Crystals that contain arsenic screened by mean nearest-neighbour distance

Among 10 crystals that contain arsenic, one with a mean nearest-neighbour distance of 2.6301 Å, within 0.0300 Å, was sought. Each candidate was calculated in turn with rev-vdW-DF2 in CP2K.

The mean atomic mass was available for all candidates before the search and is shown in the following table.

| candidate | structure | mean atomic mass (u) |
|---|---|---|
| Sr2ZnAs2 | I4/mmm | 78.09 |
| BAsO4 | I-4 | 24.95 |
| BaPdAs | P-6m2 | 106.22 |
| GaInAsP | Pmm2 | 72.61 |
| Ga3AlAs4 | I-42m | 66.98 |
| GaB5As3P3 | P3m1 | 36.79 |
| TaAs2 | I4/mmm | 110.26 |
| TaAsF | P3m1 | 91.62 |
| Al3InAs4 | P2/m | 61.93 |
| Al5As3P2 | R3m | 42.16 |

The choice of the next candidate was guided by earlier results for crystals that contain arsenic: in these, a higher mean atomic mass was mostly found together with a larger mean nearest-neighbour distance.

Ga3AlAs4 was taken as the first candidate. Its mean nearest-neighbour distance was 2.4846 Å. The result was below the target, and the next candidate was chosen with a higher mean atomic mass. This was Sr2ZnAs2 (78.09 u), which gave 2.6369 Å. The search ended here, since this crystal was the one being looked for.